# Tuning the mean nearest-neighbour distance of Al2CoRu (P4/mmm) by shear strain between [110] and [001]

The aim was to find the shear strain between [110] and [001] at which the mean nearest-neighbour distance of Al2CoRu (P4/mmm) came to 2.4739 Å, within 0.0040 Å. The runs used LAK in VASP 6.6.1. Only a fixed set of settings was available for the simulations: 0, +2.25, +4.5 and +6.75 %.

The first run, at +2.25 %, gave 2.5047 Å.

That was too high, and a single run could not show which way to go, so a second run followed at 0 %. It gave 2.5335 Å.

Fitting a straight line to the last two runs gave an estimate of about +4.7 %. The closest available setting was +4.5 %, and it yielded 2.4760 Å.

This matched 2.4739 Å closely enough, and the search was complete.